The question addressed here is which of 9 crystals of space group R3m has a maximum zone-centre phonon frequency without LO shift of 535.49 cm⁻¹, within 20.00 cm⁻¹. The maximum zone-centre phonon frequency without LO shift is calculated for one candidate at a time with SevenNet-l3i5 in SevenNet. Previous calculations have established the bulk modulus of each candidate, and these values are summarized in the table.

| candidate | bulk modulus (GPa) |
|---|---|
| Mg3Al2O6 | 155 |
| Cd5Te2SeS2 | 41 |
| TiAl3Ni3W | 171 |
| WMoC | 240 |
| Li4CuAgSb2 | 48 |
| Ga2In2SbAs3 | 47 |
| Si4SnC5 | 209 |
| Ga3In4As7 | 51 |
| InAg2AuPd | 94 |

Among crystals of space group R3m, previous calculations indicate that a higher bulk modulus generally accompanies a higher maximum zone-centre phonon frequency without LO shift. The search is directed accordingly.

The first calculation concerns Si4SnC5 and yields a maximum zone-centre phonon frequency without LO shift of 887.45 cm⁻¹.

This result is too high, so a crystal with a lower bulk modulus is taken next: InAg2AuPd, whose bulk modulus is 94 GPa. It gives 183.47 cm⁻¹.

The last two results, taken along a straight line, suggest a bulk modulus near 152 GPa. Among those not yet calculated, Mg3Al2O6 comes closest at 155 GPa. Its result is 703.30 cm⁻¹.

Taken together with the guiding rule, the results place the bulk modulus of the desired crystal between 94 GPa and 155 GPa, in keeping with the target of 535.49 cm⁻¹. No candidate yet to be examined has a bulk modulus in this range, and the search therefore concluded without a result. Of the crystals computed, Mg3Al2O6 came closest, with 703.30 cm⁻¹.